Matching a wanted band gap within a set of crystals that contain silicon

The task is to find, among 15 crystals that contain silicon, a crystal with a band gap of 5.140 eV, within 0.200 eV. We calculate the band gap for one candidate after another, with TASK in VASP 6.6.1. We take the crystal structures as relaxed earlier with HSE06. We already know the mean atomic mass of each crystal, and the table gives these values.

```
candidate,mean atomic mass (u)
Si3N4 (P6_3/m),20
Si3Ge3N8 (C2),30
ZnCdSi2As4 (I-4),67
Si2N2O (Cmc2_1),20
ZrSiO4 (I4_1/amd),31
Si5SnN8 (Pm),27
Mg2SiGeO6 (C2/m),25
SiGeO4 (F-43m),27
Si3Sn3N8 (Pm),39
TiSiO4 (F-43m),23
SiC2N4 (Pn-3m),15
SnSiO4 (F-43m),35
MgSiAs2 (I-42d),51
ZnGa2SiAs4 (I-42m),67
Hf3Si3N8 (C2),52
```

To choose among the candidates, we use a trend seen in earlier results for crystals that contain silicon: those with a higher mean atomic mass mostly show a smaller band gap.

1. We start the search with Si3Ge3N8 and obtain 4.392 eV.
2. Since the value is too low, the next candidate should have a lower mean atomic mass. We take TiSiO4, with 23 u, which gives 5.168 eV.

With this, the target of 5.140 eV is met, and the search among the crystals ends.